### The Young's modulus across crystals of space group Pmn2_1 that contain germanium and the choice of a candidate

The task is to identify, among 9 crystals of space group Pmn2_1 that contain germanium, a crystal whose Young's modulus equals 84.4 GPa within 3.0 GPa. Calculations are performed with SevenNet-l3i5 in SevenNet 0.13.0 for one candidate at a time. For each candidate, the volume per atom is already known from previous calculations, as the table shows.

```
candidate,volume per atom (Å³)
Ir2SiGe,15.0
NiPdGe2,15.1
ZrGeO4,11.5
NiPdSiGe,14.4
Ti2Ni2SiGe,13.6
Si2Ge3Sn,24.2
NiRuGe2,14.5
NiPtSiGe,14.6
SiGe2,22.5
```

Among crystals of space group Pmn2_1 that contain germanium, a larger volume per atom has in earlier results mostly gone together with a lower Young's modulus. The search uses this to decide which candidate to try.

We begin with NiPtSiGe, and the calculation gives 107.2 GPa. Because the last result is too high, we move to NiPdGe2, whose volume per atom of 15.1 Å³ is larger. The calculation yields 84.6 GPa. This crystal thus meets the target within the tolerance, which concludes the search after two runs.